Goal: find among 12 crystals that contain tellurium one with a band gap of 1.213 eV within 0.090 eV. Candidates are calculated one after another using r2SCAN in GPAW. Structures come from an earlier relaxation with PBEsol.

Already available for all candidates: the mean atomic mass.

| candidate | mean atomic mass (u) |
|---|---|
| HgPbTeS (R3m) | 141.9 |
| Hg4TeS3 (P-43m) | 128.3 |
| Zn2Cd2TeSe3 (Cm) | 90.0 |
| Cs2TeBr3Cl3 (Fmm2) | 82.2 |
| HgCdTe2 (P-4m2) | 142.1 |
| LaSbTe (P4/nmm) | 129.4 |
| ScTe (wurtzite) | 86.3 |
| GeSn3Te2Se2 (Cm) | 105.2 |
| Cs2TeI3Cl3 (R3m) | 97.8 |
| CdTe (zinc blende) | 120.0 |
| Cs2TeBrCl5 (I4mm) | 72.3 |
| TiTeO4 (Cmmm) | 39.9 |

Known trend for crystals that contain tellurium: as mean atomic mass rises, band gap mostly falls. The choice of candidates follows this.

Cs2TeBrCl5 is calculated first. It gives 2.623 eV.

Too high. So the next pick has a higher mean atomic mass. CdTe, with 120.0 u, gives 1.249 eV.

This crystal fits. The search is complete after two runs.